The question considered here is which biaxial strain in the (0001) plane brings the strain normal to the plane of CuPt (R-3m) to 0.9 %, to within 0.1 %. It is answered by calculations in VASP with r2SCAN. Runs were possible at -1, -0.5, +0.5 and +1 % only, and the discussion below is confined to these settings.

The search begins at +1 %, where the result is -0.9 %. At +0.5 %, the calculation gives -0.4 %. This setting was selected because the preceding value was too low and because a crystal that is stretched in a plane usually gets thinner across it. A straight line through the last two results reaches the target at about -0.80 %. The nearest available setting is -1 %, which gives 0.9 %. The result agrees with the target of 0.9 % to within the tolerance, so no further runs are required.